Goal: among 8 crystals that contain germanium, find one whose effective electron mass is 0.148 mₑ within 0.010 mₑ. Method: PBEsol calculations in PySCF 2.15.1, one candidate after another. The crystal structures were relaxed beforehand with a different method, r2SCAN.

The following table gives the minimum direct gap of the candidates, taken from earlier calculations.

| candidate | structure | minimum direct gap (eV) |
|---|---|---|
| SiGe4SnN8 | Pm | 2.03 |
| TaIrGe | half-Heusler | 1.62 |
| Sr2HfGeO6 | Fm-3m | 4.47 |
| AlGeP | P3m1 | 1.00 |
| CsGeBr3 | cubic perovskite | 0.44 |
| CsGeI2Br | P4/mmm | 0.40 |
| GeC | P6_3mc | 3.42 |
| CsGeI3 | cubic perovskite | 0.40 |

Among crystals that contain germanium, a larger minimum direct gap mostly goes with a larger effective electron mass, as earlier results show. We use this to choose among the candidates.

The first candidate is GeC. Its effective electron mass comes out as 0.344 mₑ. The result is above the target. The next choice is a crystal with a smaller minimum direct gap: AlGeP, at 1.00 eV. It gives 0.330 mₑ. To lower the result, we choose a smaller minimum direct gap. The candidate CsGeI2Br (0.40 eV) gives 0.078 mₑ. Linear estimate: a minimum direct gap of about 0.57 eV. Nearest candidate left: CsGeBr3, with 0.44 eV. Result: 0.094 mₑ. No crystal was found. To see why the search stops, compare two facts. First, the results so far and the search rule require a minimum direct gap between 0.44 eV and 1.00 eV. Second, none of the candidates not yet tried lies in that range. The result nearest to the range was 0.094 mₑ, for CsGeBr3.